Targeting a given minimum direct gap within crystals that contain gallium

Which of 8 crystals that contain gallium has a minimum direct gap of 0.434 eV within 0.100 eV? To answer this, the minimum direct gap was calculated candidate by candidate using r2SCAN+rVV10 in VASP. The structures used in these calculations had previously been relaxed with r2SCAN.

The mean atomic mass of each candidate, known beforehand, is listed below.

```
candidate           mean atomic mass (u)
ScAl2GaO6 (P-3m1)                   26.5
Ga4SbAs2P (P-42m)                   72.7
Al5GaAs2P4 (Cm)                     39.9
GaInCdTe4 (P222)                   115.3
Al5GaAs3P3 (P3m1)                   43.5
GaSb (wurtzite)                     95.7
Al2Ga3InAs6 (P3m1)                  69.0
Sc3GaO6 (R3)                        30.1
```

For crystals that contain gallium, earlier results indicate that the minimum direct gap tends to be smaller when the mean atomic mass is higher. This was used to select the next candidate. The calculation for Al5GaAs2P4, taken first, yields 1.903 eV. The value lies above the target. Ga4SbAs2P, whose mean atomic mass is higher at 72.7 u, was calculated next and gives 0.498 eV. This crystal is the one sought, and the search ends after two runs.